**Dependence of the volume per atom of TiN (rock salt) on biaxial strain in the (001) plane**

The biaxial strain in the (001) plane required for TiN (rock salt) to have a volume per atom of 9.128 Å³, within a tolerance of 0.050 Å³, is found through a series of PBE calculations in Quantum ESPRESSO. Runs can be carried out at -3, -1.5, 0, +1.5 and +3 %, and at no other setting.

A first calculation at 0 % yields 9.578 Å³. It is known that stretching a crystal usually gives it more volume. As the result so far is too high, the search moves to −3 %, where the value is 9.134 Å³. This satisfies the tolerance, which concludes the search.